The task is to pick out, among 14 tungsten vacancies, one with a defect formation energy of 3.745 eV, within 0.200 eV. Each candidate is calculated in turn with MACE-MPA-0 in MACE 0.3.16.

Each candidate's maximum shift of a host atom has been calculated before, and those values are collected below.

| candidate | crystal structure | defect | max. shift of a host atom (Å) |
|---|---|---|---|
| WN | WC type | W vacancy, cell of 35 atoms | 0.095 |
| Nb2W3Mo2 | R3m | W vacancy (next to 4 Mo, 4 Nb and 6 W), cell of 27 atoms | 0.072 |
| TaNbW2C4 | P3m1 | W vacancy (site 1 of 2), cell of 31 atoms | 0.258 |
| TaW7N8 | Pm | W vacancy (site 2 of 7), cell of 31 atoms | 0.129 |
| Co3W | P6_3/mmc | W vacancy, cell of 23 atoms | 0.037 |
| NbW2Mo2 | I4mm | W vacancy (8-fold site), cell of 24 atoms | 0.022 |
| RuWSi | P-62m | W vacancy, cell of 26 atoms | 0.450 |
| CuW | P4/mmm | W vacancy, −3% biaxial strain in the (001) plane, cell of 31 atoms | 0.171 |
| W3MoB8 | P3m1 | W vacancy (site 2 of 3), cell of 47 atoms | 0.084 |
| TaW5Mo2 | Pm | W vacancy (next to 2 Mo, 2 Ta and 4 W), cell of 31 atoms | 0.061 |
| W2MoSi6 | Fmmm | W vacancy, cell of 26 atoms | 0.028 |
| WP | WC type | W vacancy, cell of 35 atoms | 0.077 |
| Ti3Al2W3C4 | P-3m1 | W vacancy (3-fold site), cell of 47 atoms | 0.062 |
| W5MoN6 | Pmm2 | W vacancy (site 3 of 3), cell of 23 atoms | 0.074 |

Earlier results for tungsten vacancies offer a useful guide: among them, a larger maximum shift of a host atom mostly goes with a lower defect formation energy. That pattern shapes the choice of which candidate to try. The first candidate is the W vacancy in TaW7N8, and its defect formation energy comes out at -0.415 eV. That is too low, so the next candidate should have a smaller maximum shift of a host atom: the W vacancy in NbW2Mo2, with 0.022 Å. It gives 3.569 eV. With that, the target of 3.745 eV is met within the tolerance, and the search has found its crystal after two runs.